You wanted to know what biaxial strain in the (100) plane brings the volume per atom of TiO2 (rutile) to 10.552 Å³, give or take 0.010 Å³. I ran PBE calculations in the unnamed plane-wave code to find out. We can run at -1.5, -0.75, 0, +0.75 and +1.5 %, but not at anything in between or beyond those.

The first run, at 0 %, gave 10.651 Å³. Because stretching a crystal usually gives it more volume, a value that is too high tells you which side of the range to search. I therefore went to -1.5 % and got 10.523 Å³. The target lies between the results at -1.5 % and 0 %, so the next run was at -0.75 %, in between. It gave 10.588 Å³. So the search ends without a match. The target, 10.552 Å³, falls between the results for the neighbouring settings -1.5 % and -0.75 %, and neither is within the tolerance. The closest result is 10.523 Å³, for -1.5 %. On a straight line between the two, the target would be met at about -1.17 %.